For K2S (antifluorite), the band gap should be 2.502 eV, within 0.020 eV. Which pressure gives this? PBEsol+D3(BJ) calculations in GPAW 26.7.0 are used to find out. We can run the calculation at 0, 1.5, 3 and 6 GPa only.

Start at 3 GPa. The result is 2.744 eV. The result is too high. To find which way to go, the next run is at 0 GPa. It gives 2.492 eV. This meets the target 2.502 eV. No further runs are needed.